Memo: formation energy requirement and candidate selection among crystals of three elements

This memo reports a search among 12 crystals of three elements for one with a formation energy of -0.9102 eV/atom, to within 0.0900 eV/atom. Candidates are calculated one after another with PBEsol using Quantum ESPRESSO.

From earlier calculations, the mean nearest-neighbour distance of each candidate is:

```
candidate  structure  mean nearest-neighbour distance (Å)
TiSi3O8         P3m1                               1.6291
TiHgO3          R-3c                               2.0255
Fe2CoPd         Cmmm                               2.5692
CoHgO2           R3m                               1.9138
K2MoO4        spinel                               2.0388
BaBiO3         Fm-3m                               2.3322
CaIn2Si2        P4mm                               2.7772
Cu3AgI4        P-43m                               2.6058
Nb2CS       P6_3/mmc                               2.2891
SrFe2As2      I4/mmm                               2.4721
Zr2CN4         P-3m1                               1.7250
CaPd2P2       I4/mmm                               2.4673
```

Among crystals of three elements, a larger mean nearest-neighbour distance has mostly gone with a higher formation energy in earlier results, and the search uses this as a guide.

1. A first calculation for K2MoO4 returns -2.1207 eV/atom.
2. With the result too low, the search moves to SrFe2As2, whose mean nearest-neighbour distance is 2.4721 Å, a larger value. It yields -0.5662 eV/atom.
3. From the last two results, a linear estimate calls for a mean nearest-neighbour distance of roughly 2.3762 Å. Next is BaBiO3, with 2.3322 Å, returning -1.8321 eV/atom.
4. Linear estimate from the last two results: a mean nearest-neighbour distance of about 2.4341 Å. The closest candidate left is CaPd2P2, at 2.4673 Å, which yields -0.9177 eV/atom.

That matches the target of -0.9102 eV/atom, and the search ends after four runs.